Among 12 crystals that contain titanium, which one reaches a volume per atom of 9.95 Å³, within 0.20 Å³? Calculations with rigid-ion Morse in LAMMPS go through them one at a time. Each candidate's mean atomic mass is already available. Here they are.

```
candidate	mean atomic mass (u)
TiNiO3 (R3c)	31
Ti2MnNi3O8 (R-3m)	32
TiSiGeO6 (P2)	27
ZrTiO4 (P2_1/c)	34
TiGe3O8 (Immm)	33
Ba2TiO4 (I4/mmm)	55
Mg2TiSiO6 (R-3)	22
SrCaZrTiO6 (Pmm2)	36
Sr3ZrTi2O9 (P4/mmm)	40
Zr2TiGeO8 (Cm)	36
Ti3SiO8 (P2/m)	25
Ba2TiSnO6 (Fm-3m)	54
```

For crystals that contain titanium, earlier data suggest the mean atomic mass and the volume per atom mostly rise together: a higher mean atomic mass usually means a larger volume per atom. This steers the search.

First up is SrCaZrTiO6, which gives 12.97 Å³. Too high, so the next pick has a lower mean atomic mass. That is Mg2TiSiO6, at 22 u, and it comes out at 9.91 Å³. This crystal fits the target, and the search ends here.